**Target band gap of LaYAlGaO6 (R3): determination of the biaxial strain in the (0001) plane**

At which biaxial strain in the (0001) plane does the band gap of LaYAlGaO6 (R3) reach 6.1 eV, within 0.1 eV? Calculations with PBE0@PBE in GPAW answer this. All calculations use structures relaxed earlier with PBE. Calculations are available only at -3, -1.5, 0, +1.5 and +3 %.

The first run, at −3 %, gives 7.6 eV. With the first run at an extreme setting giving too high a value, the search can continue on one side only. It continues with −1.5 %, which gives 7.3 eV.

A straight line through the last two runs reaches the target at about +4.5 %. The nearest available setting, +3 %, gives 6.1 eV. The result is within the tolerance, so the search stops here, after three runs.